Using PBEsol in GPAW, we search for the pressure at which the minimum direct gap of Al4SbAsP2 (Pmm2) equals 0.584 eV to within 0.008 eV. The only settings at which we can run the calculation are 0, 1.5, 3 and 6 GPa.

The first run, at 0 GPa, gives 0.644 eV.

A value that is too high at an end of the range tells us which way to go, since settings exist on one side only. The next step is 1.5 GPa, and this run gives 0.604 eV.

Since the last step helped but did not reach the target, we go further, to 6 GPa, where the calculation gives 0.482 eV.

The results at 1.5 GPa and 6 GPa bracket the target. We therefore run at 3 GPa, between the two, and obtain 0.563 eV.

The target of 0.584 eV falls between the results for 1.5 GPa and 3 GPa, two adjacent settings, and neither is close enough to count. We therefore report the closer one, 1.5 GPa, with 0.604 eV, and note that a linear estimate puts the target at about 2.2 GPa.